The aim is to find, among 8 crystals of space group Pm that contain chlorine, one with a mean nearest-neighbour distance of 2.972 Å, to within 0.020 Å. The mean nearest-neighbour distance is calculated with PET-MAD-S 1.6+D3(BJ) in UPET 0.3.1, one candidate at a time. The candidates are listed below with their mean atomic mass, which is already known.

| candidate | mean atomic mass (u) |
|---|---|
| Ti2AsPCl2 | 45 |
| LaBrCl2 | 72 |
| La2Br5Cl | 89 |
| Bi4S4Br3Cl | 103 |
| NaSbBr2Cl2 | 63 |
| Li2Mo6P3Cl3 | 56 |
| Bi4S4BrCl3 | 96 |
| La2BrCl5 | 67 |

In crystals of space group Pm that contain chlorine, as earlier results show, a larger mean nearest-neighbour distance mostly accompanies a higher mean atomic mass. The search uses this as a guide.

Starting with NaSbBr2Cl2, the calculated mean nearest-neighbour distance is 2.725 Å.

As the value is below the target, La2Br5Cl is chosen next for its higher mean atomic mass of 89 u. It yields 3.049 Å.

That is too high. The next candidate has a lower mean atomic mass: LaBrCl2 (72 u), which gives 2.972 Å.

This crystal is the one sought, and the search ends.